Search of sheets that contain iodine for a given energy above the bulk

PET-OMat-S+D3(BJ) calculations in UPET 0.3.1, one candidate at a time, seek an energy above the bulk of 0.267 J/m² (within 0.008 J/m²) among 12 sheets that contain iodine.

Earlier calculations give the following values of mean nearest-neighbour distance for the candidates:

```
candidate          form  mean nearest-neighbour distance (Å)
InTeI          2 layers                                 2.90
NdIO       single layer                                 2.71
YSbI6          2 layers                                 3.02
HgI2           3 layers                                 2.84
Bi2I5Br        2 layers                                 3.02
CrI2           4 layers                                 2.73
MgCdI4     single layer                                 2.94
SbI3           2 layers                                 3.02
Sb2IBrO2       2 layers                                 2.58
SI2O6      single layer                                 1.72
BiSbSe2I2      2 layers                                 2.85
As4P3I3        4 layers                                 2.56
```

The choice is guided by earlier results for sheets that contain iodine: where the mean nearest-neighbour distance is larger, the energy above the bulk is mostly lower.

The first candidate is BiSbSe2I2, with an energy above the bulk of 0.445 J/m². To bring the value down, YSbI6 with a larger mean nearest-neighbour distance (3.02 Å) is calculated next: 0.208 J/m². Since the value is too low, the search moves to a smaller mean nearest-neighbour distance: InTeI (2.90 Å), giving 0.265 J/m². The result is within the tolerance, and this crystal is the one sought.